I want to find which of the 17 crystals of three elements reaches a heat capacity at 300 K of 12.53 J/(K·mol of atoms), within 0.50 J/(K·mol of atoms). To answer this I calculate one candidate at a time with PBEsol in VASP 6.6.1.

The table below lists the mean nearest-neighbour distance of each candidate from earlier calculations.

```
candidate  structure  mean nearest-neighbour distance (Å)
BaSrTe2       P4/mmm                               3.3968
NaNbO3           R3c                               1.9977
LuPd2Si2      I4/mmm                               2.4998
KLiTe         P4/nmm                               3.0582
VWSi4         P4/mmm                               2.5409
Sc2SeS        P4/mmm                               2.6408
LiAl2Rh      Heusler                               2.5903
Ca2RuH6        Fm-3m                               1.8861
TaSiAs        P4/nmm                               2.5964
Mg4GePb       P4/mmm                               2.8247
LuInPd2      Heusler                               2.8660
GaB3N4         P-43m                               1.6470
La2SbP        P4/mmm                               3.1135
Ga2InN3         P3m1                               1.9679
Li2InAu        F-43m                               2.7856
Ca2BrN          R-3m                               2.5932
TiSiC2         P-4m2                               1.9368
```

Earlier results for crystals of three elements show that those with a larger mean nearest-neighbour distance mostly have a higher heat capacity at 300 K. I used this to guide the choice. For NaNbO3, the first candidate, I get 20.09 J/(K·mol of atoms). The value lies above the target, which points to a smaller mean nearest-neighbour distance. The next candidate is GaB3N4, with 1.6470 Å, and it yields 11.68 J/(K·mol of atoms). The straight line through the last two results meets the target near a mean nearest-neighbour distance of 1.6824 Å, so I ran Ca2RuH6, whose mean nearest-neighbour distance of 1.8861 Å is the closest left. It gives 12.47 J/(K·mol of atoms). That is within tolerance of the target, so this is the crystal the search was for.